**Matching a desired Fermi velocity within crystals that contain nickel**

The aim is to identify, from 15 crystals that contain nickel, a crystal whose Fermi velocity equals 4.019 ×10⁵ m/s with a tolerance of 0.100 ×10⁵ m/s. Candidates are calculated one after another with PBEsol in VASP.

For each candidate, the volume per atom is already available from earlier calculations and is reported below.

```json
[
  {"candidate": "CrNi3", "structure": "P-6m2", "volume per atom (Å³)": 10.535},
  {"candidate": "CoNi3", "structure": "Cmmm", "volume per atom (Å³)": 10.371},
  {"candidate": "NiCu2Ag", "structure": "R-3m", "volume per atom (Å³)": 12.548},
  {"candidate": "MnNiTe2", "structure": "R-3m", "volume per atom (Å³)": 19.766},
  {"candidate": "CoNi2Pt", "structure": "Pmmm", "volume per atom (Å³)": 11.708},
  {"candidate": "TaNiSi2", "structure": "I4/mmm", "volume per atom (Å³)": 13.266},
  {"candidate": "CoNiPt2", "structure": "Cmmm", "volume per atom (Å³)": 12.820},
  {"candidate": "Al2NiCu", "structure": "P3m1", "volume per atom (Å³)": 13.101},
  {"candidate": "Ni2CuMo", "structure": "Heusler", "volume per atom (Å³)": 11.859},
  {"candidate": "CoNi2Pt", "structure": "R-3m", "volume per atom (Å³)": 11.889},
  {"candidate": "Fe2Ni", "structure": "I4/mmm", "volume per atom (Å³)": 10.874},
  {"candidate": "Co2NiIr", "structure": "P-6m2", "volume per atom (Å³)": 11.677},
  {"candidate": "NiMo", "structure": "WC type", "volume per atom (Å³)": 12.987},
  {"candidate": "NbAl2Ni", "structure": "I-4m2", "volume per atom (Å³)": 14.401},
  {"candidate": "CoNi2Cu", "structure": "C2/m", "volume per atom (Å³)": 10.599}
]
```

Previous results for crystals that contain nickel reveal a positive correlation: those with a larger volume per atom mostly exhibit a higher Fermi velocity. This informs the order of evaluation.

For the first candidate, CoNi3, the calculated Fermi velocity is 2.448 ×10⁵ m/s. With the value too low, a larger volume per atom is sought, and Al2NiCu (13.101 Å³) is selected. It returns 5.498 ×10⁵ m/s. The last two results, joined by a straight line, point to a volume per atom of about 11.777 Å³. Among the candidates left, CoNi2Pt (Pmmm) is nearest, with 11.708 Å³, and gives 2.575 ×10⁵ m/s. From a linear estimate through the last two points, the target should lie at a volume per atom of approximately 12.396 Å³. We therefore calculate NiCu2Ag (12.548 Å³), the nearest remaining candidate, obtaining 5.471 ×10⁵ m/s. A straight line through the last two results places the target at a volume per atom of about 12.127 Å³. Of the remaining candidates, CoNi2Pt (R-3m) (11.889 Å³) comes closest and gives 3.056 ×10⁵ m/s. The search concludes without identifying a suitable crystal. The data gathered so far, together with the search criterion, place the required volume per atom in the range 11.889 Å³ to 12.548 Å³, yet no candidate still awaiting calculation lies in this range. The nearest value, 3.056 ×10⁵ m/s, belongs to CoNi2Pt (R-3m).